At which biaxial strain in the (001) plane does the maximum zone-centre phonon frequency without LO shift of BPO4 (I-4) come to 1083.02 cm⁻¹, within 0.50 cm⁻¹? Calculations with PBE, run in VASP, are used to settle this. No runs can be made between the listed settings, which are -3, -2, -1 and 0 %.

At 0 %, the starting point, the result is 1089.61 cm⁻¹.

With the starting setting at the edge of what is available and its result above the target, the search can only proceed in one direction. It moves to -2 %, where the calculation returns 1083.04 cm⁻¹. This meets the target within the allowed tolerance, and the search ends with two runs in total.